I wanted to find the share of Te replaced by Se at which the formation energy of MgCdTe2 (I-42d) reaches -0.86 eV/atom, within 0.01 eV/atom, using PET-OMat-S calculations in UPET. My runs are restricted to a fixed set of settings, namely 0, 25, 50, 75 and 100 %.

I began with a run at 100 %, which gave -0.94 eV/atom. I started at the end of the available range and got a value that was too low. That leaves only the settings on one side, and I continued with 50 %, which gave -0.79 eV/atom. From a straight line through the last two runs I expected the target near 73 %. The run at 75 %, the nearest setting, gave -0.86 eV/atom. The result lies within the tolerance of the target, so no further runs are needed.